# MgZrAl2O6 (R32): finding the pressure that gives the wanted change in volume per atom

At what pressure does the change in volume per atom of MgZrAl2O6 (R32) reach −0.64 %, within 0.10 %? We answer this with rigid-ion Morse calculations in LAMMPS 22 Jul 2025. Keep the available settings in mind. They are 1.5, 3, 4.5 and 6 GPa, and nothing in between.

The first run, at 3 GPa, gives −1.36 %. We are below the target, but one run gives no direction. The second run, at 6 GPa, gives −2.63 %. Draw a straight line through the last two results. It hits the target near 1.3 GPa. We run at 1.5 GPa, the closest setting we have, and get −0.70 %. That falls within the tolerance. We are done after three runs.